For LaIrGe3 (I4mm), which pressure gives a lattice parameter c of 10.05 Å? Within 0.01 Å is close enough. Calculations with PBE in the unnamed plane-wave code will tell. Only a fixed set of settings is allowed: 0, 2, 4 and 6 GPa.

A first calculation at 0 GPa gives 10.17 Å. The result so far is too high. Physics gives a guide here: pressure usually shortens the lattice parameters. Following it, we choose 2 GPa and obtain 10.11 Å.

From the last two runs, a linear estimate gives roughly 4.0 GPa. The closest setting we can use is 4 GPa. There the value is 10.05 Å. This is within the tolerance, so the search ends.